This entry records a search among 10 crystals that contain scandium for one with a longitudinal speed of sound of 4.65 km/s, within 0.09 km/s. Candidates are calculated one after another with LDA, using GPAW. Each candidate's mean nearest-neighbour distance is already known from earlier work and is given in the table below.

| candidate | structure | mean nearest-neighbour distance (Å) |
|---|---|---|
| CuScO2 | R-3m | 1.8721 |
| Sc6InSnB2 | Fm-3m | 2.4700 |
| Sc4Sb3As | Pm-3m | 2.8263 |
| SrScGeH | P-6m2 | 2.4040 |
| ScRhSe | half-Heusler | 2.5820 |
| KScTi2O6 | Fm-3m | 2.0568 |
| ScPtSb | half-Heusler | 2.7075 |
| ScAs | rock salt | 2.6777 |
| ScGaCu2 | Heusler | 2.6117 |
| BaScGeH | P-6m2 | 2.4720 |

Among crystals that contain scandium, a larger mean nearest-neighbour distance has mostly gone with a lower longitudinal speed of sound in earlier results. The search uses this to pick the next candidate.

The first candidate is ScRhSe, with a longitudinal speed of sound of 5.18 km/s.

Since this lies above the target, the next candidate is ScPtSb, with a larger mean nearest-neighbour distance of 2.7075 Å. It gives 4.67 km/s.

This is the crystal being sought, so the search ends here.